## Finding the pressure that gives LiInH2F2 (R3m) a chosen lattice parameter a

Task: find the pressure at which LiInH2F2 (R3m) has a lattice parameter a of 3.886 Å, give or take 0.002 Å. Each run uses PET-OMAD-S in UPET 0.3.1. We can only run the calculations at 0, 2, 4, 6 and 8 GPa.

We start at 0 GPa. The result is 3.894 Å. The result so far is too high. Physics gives a guide here: pressure usually shortens the lattice parameters. Following it, we choose 4 GPa and obtain 3.860 Å. Since the target falls between the values at 0 GPa and 4 GPa, we pick 2 GPa next. It yields 3.882 Å. Settings 0 GPa and 2 GPa sit next to each other. Their results lie either side of 3.886 Å. Neither falls within the tolerance. The best available is 2 GPa, at 3.882 Å. Drawing a line between the two results gives about 1.3 GPa.

The following table gathers the runs just described. The order is that in which they were made.

| pressure (GPa) | a (Å) |
|---|---|
| 0 | 3.894 |
| 4 | 3.860 |
| 2 | 3.882 |